Goal: one of 12 crystals of space group P6/mmm with a density of 2.18 g/cm³, within 0.10 g/cm³. Candidates are calculated singly with PBE+D3(BJ) in the unnamed plane-wave code.

The candidates and their known mean atomic mass are as follows.

```
candidate  mean atomic mass (u)
RbCl4                      45.5
NaC8                       13.2
TiB6                       16.1
TiC8                       16.0
Ti                         47.9
CaC8                       15.1
HC2                         8.3
Mo                         96.0
NaC12                      12.9
PF2                        23.0
Sc                         45.0
SiC2                       17.4
```

I choose the next candidate using a trend seen earlier for crystals of space group P6/mmm: where the mean atomic mass is higher, the density is mostly higher as well. First I calculate Mo and get 9.79 g/cm³. The result is above the target. Next is NaC12, with a lower mean atomic mass of 12.9 u, which gives 2.25 g/cm³. That matches the target of 2.18 g/cm³ within the tolerance, and I stop after two runs.